Among 10 crystals of four elements, the search is for a crystal with an effective hole mass of 2.1 mₑ, within 0.1 mₑ, and the candidates are taken one by one and calculated with r2SCAN using VASP 6.6.1. For each of the candidates, the minimum direct gap is known from previous calculations, as summarised in the table that follows.

| candidate | structure | minimum direct gap (eV) |
|---|---|---|
| CsAlBr2Cl2 | R3m | 2.38 |
| Rb2KAsF6 | Fm-3m | 4.99 |
| Cs2Pb2Br3Cl3 | Pmm2 | 2.24 |
| Na2La2Si3O10 | I4/mmm | 4.33 |
| Tl2AgBiCl6 | Fm-3m | 2.52 |
| Al4SbAs2P | P3m1 | 0.93 |
| In2CdGeP4 | I-42m | 1.13 |
| Rb4ZnAsP | R3m | 1.16 |
| ScPb2SbO6 | P4/mmm | 2.76 |
| Be3Cd3SeS5 | P3m1 | 2.13 |

Previous results for crystals of four elements suggest a common trend: where the minimum direct gap is larger, the effective hole mass is mostly larger as well, and the search draws on this.

For the first candidate, Tl2AgBiCl6, the result is 0.4 mₑ. The result lies below the target, so the next candidate should have a larger minimum direct gap. This is Rb2KAsF6, whose minimum direct gap is 4.99 eV, and it yields 2.1 mₑ. The search therefore ends with this crystal, which matches the target of 2.1 mₑ after two runs.